Which of 13 films with (010) faces has an ionisation energy of 6.3 eV, within 0.1 eV? To find out, the ionisation energy is calculated with r2SCAN in GPAW, one candidate at a time. From earlier calculations, the band gap of each candidate is already known:

```
candidate,crystal structure,film,band gap (eV)
Al2GaBi3(010),Imm2,20.2 Å,0.3
Al2GaSb2As(010),Imm2,19.1 Å,0.8
TiO2(010),Pbcn,11.2 Å,3.0
PbCl2(010),Pnma,6.7 Å,3.2
AlIn2Sb2As(010),Imm2,6.6 Å,0.5
Ga4Sb3As(010),Cm,10.6 Å,0.8
BeCd4Te3Se2(010),Cm,8.6 Å,2.0
Ta2O5(010),Cmmm,19.5 Å,1.4
ZnCd2Te2Se(010),Imm2,8.8 Å,1.5
IrAs2(010),P2_1/c,6.1 Å,0.6
In3AsPN(010),Cm,8.1 Å,1.1
GeSnTe2(010),Cm,12.9 Å,0.8
HfGeO4(010),Cmmm,13.3 Å,1.9
```

Earlier results for films with (010) faces show that those with a larger band gap mostly have a higher ionisation energy. This guides the choice of the next candidate.

1. We begin with PbCl2(010). Its ionisation energy comes out as 7.6 eV.
2. Since the result is too high, the search turns to BeCd4Te3Se2(010), whose band gap is smaller at 2.0 eV. Its result is 5.8 eV.
3. The value is below the target, so the next choice is TiO2(010), with a larger band gap of 3.0 eV, and it gives 7.4 eV.

Across three runs, the results and the guiding rule narrowed the likely band gap of the wanted crystal to between 2.0 eV and 3.0 eV. Yet the list of untried candidates holds none in that range. The search therefore closes with BeCd4Te3Se2(010) as the closest result, at 5.8 eV.